Calculations with PBEsol in VASP are used to locate the biaxial strain in the (001) plane at which Fe7NiPt8 (Cmmm) has a mean nearest-neighbour distance of 2.6180 Å, within 0.0020 Å. Calculations are available only at -3, -2, -1 and 0 %.

The initial run is made at 0 % and gives 2.6461 Å. So far the value is too high. It is known that stretching a crystal usually moves its atoms apart. The next run accordingly used -2 % and obtained 2.6173 Å. With this result inside the tolerance, the search is complete. An interpolation between the calculated points puts exactly 2.6180 Å at about -1.95 %.